This example asks at which biaxial strain in the (0001) plane the volume per atom of AlGa2P3 (P3m1) equals 20.258 Å³, to within 0.050 Å³. We answer it by calculations in GPAW 26.7.0 with r2SCAN. Calculations are available only at the following settings: -1, 0, +1 and +2 %.

The search begins at 0 %, where the result is 20.564 Å³. The value so far is too high. Since stretching a crystal usually gives it more volume, the next setting should lie on the side this indicates, so we try -1 %. It gives 20.256 Å³.

With this, the target of 20.258 Å³ is met within the tolerance, and the search is complete. By interpolation between the runs, we can estimate that exactly 20.258 Å³ is reached at about -0.99 %.